Controlling the volume per atom of NbSi3Ge2C2 (P3m1) through the pressure

To locate the pressure giving a volume per atom of 14.140 Å³ (within 0.040 Å³) for NbSi3Ge2C2 (P3m1), a series of PET-OMat-S calculations was run in UPET. The grid of settings comprised 0, 2, 4 and 6 GPa only.

Starting at 2 GPa, we obtained 14.553 Å³.

The value obtained so far was too high. Since pressure lowers the volume per atom, the next run used 6 GPa, which gave 14.117 Å³.

The value was within the tolerance, and the search was complete after two runs.

Interpolation between the runs placed exactly 14.140 Å³ at about 5.79 GPa.